Exercise: search 10 bismuth-doped crystals for a substitution energy of 5.51 eV. The tolerance is 0.20 eV. We calculate one candidate at a time with PBE+D3(BJ) in VASP 6.6.1.

For each candidate, the change in volume per atom is known from earlier work. We list them here.

| candidate | crystal structure | defect | change in volume (%) |
|---|---|---|---|
| Te | P3_121 | Bi-doped, +1.2% biaxial strain in the (0001) plane, cell of 27 atoms | -0.71 |
| WMo3Te2Se6 | P3m1 | Bi-doped, cell of 36 atoms | -0.09 |
| TaMo3Te2S6 | P-6m2 | Bi-doped, cell of 36 atoms | 0.07 |
| PtSnS4 | P3m1 | Bi-doped, cell of 36 atoms | 0.50 |
| Sn2SeS3 | P2/m | Bi-doped, cell of 24 atoms | 1.64 |
| GaInTeSe | R3m | Bi-doped, +1% biaxial strain in the (0001) plane, cell of 28 atoms | 0.18 |
| Mo4TeSe3S4 | P3m1 | Bi-doped, cell of 36 atoms | 2.81 |
| TiSn2S6 | C2/m | Bi-doped, cell of 27 atoms | -0.02 |
| TaSnSe4 | P2/m | Bi-doped, cell of 24 atoms | 1.10 |
| NbMo3S8 | Pmm2 | Bi-doped, cell of 24 atoms | 5.37 |

For bismuth-doped crystals, earlier results link the change in volume per atom to the substitution energy. A larger change in volume per atom mostly comes with a higher substitution energy. The search follows this trend. A first calculation for Bi-doped TaSnSe4 yields a substitution energy of 0.30 eV. We are below the target. We therefore move to a larger change in volume per atom. The candidate Bi-doped Mo4TeSe3S4 has 2.81 % and gives 4.43 eV. The result falls short of the target. The next candidate should have a larger change in volume per atom. We take Bi-doped NbMo3S8, whose change in volume per atom is 5.37 %, and obtain 5.63 eV. The tolerance is met. We have found the crystal after three runs.